The aim is to identify, among 14 crystals that contain hafnium, a crystal whose formation energy is -1.706 eV/atom within 0.100 eV/atom. Candidates are calculated sequentially with r2SCAN, using the unnamed code. The table below lists the mean nearest-neighbour distance of each candidate, taken from earlier calculations.

```
candidate   structure  mean nearest-neighbour distance (Å)
ZrHfW2O8         P2/m                                 2.00
HfNb3O8         P-42m                                 2.00
Hf2VCN2          P3m1                                 2.17
Hf3W3C5            Cm                                 2.12
Sr2HfGeO6       Fm-3m                                 2.09
Hf2SnPbO6        Amm2                                 2.07
HfTi3O8          C222                                 1.94
Hf2GaC       P6_3/mmc                                 2.43
ZrHf2TaN4       I-4m2                                 2.24
ZrHfTi2N2        Amm2                                 2.14
Zr3HfSe8         Pmmm                                 2.79
HfAl2PbO6      P4/mmm                                 1.98
HfTiPb2O6        I4/m                                 2.12
HfTi2NbSi4       Pmmm                                 2.62
```

Earlier results for crystals that contain hafnium show that those with a larger mean nearest-neighbour distance mostly have a higher formation energy. This guides the choice of candidates.

For the first candidate, Sr2HfGeO6, the formation energy comes out as -3.080 eV/atom.

With the value too low, the next choice is Hf2GaC, whose mean nearest-neighbour distance of 2.43 Å is larger. The calculation gives -0.874 eV/atom.

A straight line through the last two results places the target at a mean nearest-neighbour distance of about 2.30 Å. Of the remaining candidates, ZrHf2TaN4 comes closest, at 2.24 Å, and gives -1.666 eV/atom.

This lies within the tolerance, which identifies this crystal as the one sought.